### Matching a prescribed density of states near the Fermi level within a set of crystals that contain titanium

Which of 11 crystals that contain titanium has a density of states near the Fermi level of 0.327 states/eV per atom, within 0.030 states/eV per atom? We calculate density of states near the Fermi level for one candidate at a time, at the PBE level with Quantum ESPRESSO 7.5.

Previously calculated values of the mean nearest-neighbour distance for all candidates are collected in the table that follows.

\begin{tabular}{lr}
\hline
candidate & mean nearest-neighbour distance (Å) \\
\hline
TiAlCoCu (Pmmm) & 2.526 \\
TiAs (zinc blende) & 2.495 \\
Ti3InN4 (Pm-3m) & 2.190 \\
Ti7Nb2 (P-6m2) & 2.718 \\
ScTiN2 (Pmmn) & 2.148 \\
TiAl3N4 (Pm-3m) & 2.070 \\
Ti2NbGe6 (C222) & 2.679 \\
TiNi3Ir3W (Pmm2) & 2.623 \\
YScTi2O6 (P-3m1) & 2.041 \\
Ba2Ti2N3F3 (Cm) & 2.112 \\
TiGeSe4 (Cmmm) & 2.540 \\
\hline
\end{tabular}

For crystals that contain titanium, earlier results show that a larger mean nearest-neighbour distance mostly goes with a higher density of states near the Fermi level. This trend guides the choice of the next candidate.

The first candidate, TiAl3N4, gives a density of states near the Fermi level of 0.178 states/eV per atom. Since the value is too low, Ti3InN4 is tried next, having a larger mean nearest-neighbour distance of 2.190 Å. It yields 0.492 states/eV per atom. A straight line through the last two results puts the target at a mean nearest-neighbour distance of about 2.127 Å. Closest among those left is Ba2Ti2N3F3 (2.112 Å), which gives 0.258 states/eV per atom. Following a straight line through the last two results points to a mean nearest-neighbour distance of roughly 2.135 Å. The nearest candidate, ScTiN2 with 2.148 Å, gives 0.309 states/eV per atom. With this, the crystal sought is found after four runs.